We want to find the pressure at which HfTaNbN3 (Imm2) has a lattice parameter b of 4.3685 Å, with a tolerance of 0.0030 Å. To do this, we run PBEsol calculations in VASP at several settings. Keep in mind that the search is limited to the settings 0, 4, 8 and 16 GPa, because runs can only be carried out at these.

Our first calculation is at 0 GPa. The result is 4.3941 Å.

The result so far is too high. Since pressure usually shortens the lattice parameters, the next setting should lie on the side that corrects this, so we ran 8 GPa, which gave 4.3666 Å. The value is within the tolerance, which completes the search after two runs.